Finding the biaxial strain in the (0001) plane at which HfTi4Se10 (P-3m1) attains a chosen strain normal to the plane

I sought the biaxial strain in the (0001) plane at which the strain normal to the plane of HfTi4Se10 (P-3m1) reaches −0.7 % within 0.1 %, using PBE+D3(BJ) calculations in VASP 6.6.1. Calculations can be carried out only at the following settings: -1.5, -0.75, +0.75 and +1.5 %.

I began at +0.75 % and obtained −0.4 %.

The value obtained so far was too high. Since a crystal that is stretched in a plane usually gets thinner across it, I chose +1.5 % as the next setting, which gave −0.7 %. This lies within the tolerance around the target of −0.7 %, so I ended the search after two runs.